The pressure is sought at which the volume per atom of Pd (fcc) comes to 14.30 Å³ (tolerance 0.07 Å³). Method: PBE in Quantum ESPRESSO. Runs can be made at 0, 5, 10, 15 and 20 GPa only.

Start at 5 GPa, which gives 14.97 Å³. Pressure lowers the volume per atom. With the value too high, the search moves to 10 GPa, which gives 14.62 Å³. Drawing a straight line through the last two results gives roughly 14.6 GPa. The closest setting, 15 GPa, yields 14.31 Å³. This lies within the tolerance. Done after three runs.

The table below gathers these runs in sequence.

```json
[
  {"pressure (GPa)": 5, "volume per atom (Å³)": 14.97},
  {"pressure (GPa)": 10, "volume per atom (Å³)": 14.62},
  {"pressure (GPa)": 15, "volume per atom (Å³)": 14.31}
]
```